Target: a longitudinal speed of sound of 4.58 km/s, within 0.20 km/s. Candidates: 12 crystals of space group P-3m1. Each is calculated in turn with PBEsol in VASP 6.6.1.

The mean atomic mass of each candidate is already known:

| candidate | mean atomic mass (u) |
|---|---|
| Pb3Te2Se | 159.30 |
| Rb2BaMgP2O8 | 37.32 |
| YSc2N3 | 36.81 |
| AlGa2Co2 | 56.86 |
| Ag2PbS2 | 97.41 |
| Sc3C2F | 29.65 |
| KTlBr2 | 100.82 |
| NiPd | 82.56 |
| Mg3Sb2 | 63.29 |
| Al2InF9 | 28.31 |
| Li6NCl3 | 16.20 |
| InCu2Au | 109.72 |

For crystals of space group P-3m1, earlier results indicate that the longitudinal speed of sound is mostly lower where the mean atomic mass is higher. The search uses this to decide which candidate to try. The search starts with Li6NCl3. The result is 6.28 km/s. Too high, so the search moves to a higher mean atomic mass. AlGa2Co2 has 56.86 u and gives 5.98 km/s. Too high. Next is a crystal with a higher mean atomic mass, NiPd at 82.56 u. Result: 5.16 km/s. The last two results, joined by a straight line, point to a mean atomic mass of about 100.74 u. KTlBr2, at 100.82 u, is the closest left. It gives 2.39 km/s. A straight line through the last two points meets the target near a mean atomic mass of 86.38 u. Among those left, Ag2PbS2 is nearest with 97.41 u. Its result is 3.62 km/s. No match found. Going by the results so far and the search rule, the wanted crystal should have a mean atomic mass from 82.56 u to 97.41 u. No untried candidate has a mean atomic mass in this range. The closest result was 5.16 km/s, for NiPd.